The question is which biaxial strain in the (0001) plane gives VSeS (P-6m2) a maximum atomic spin moment of 0.834 μB, to within 0.010 μB, and it is answered by PBE+D3(BJ) calculations in GPAW 26.7.0. Calculations are available only at -2, -1, 0, +1 and +2 %, so the answer has to be chosen from among these settings.

We begin at 0 % and obtain 0.752 μB. That lies below the target. To learn which way to move, we add a run at +2 %, which gives 0.835 μB. With this result inside the tolerance, the search is finished. Interpolating between the runs, we estimate that a value of exactly 0.834 μB would lie at about +1.98 %.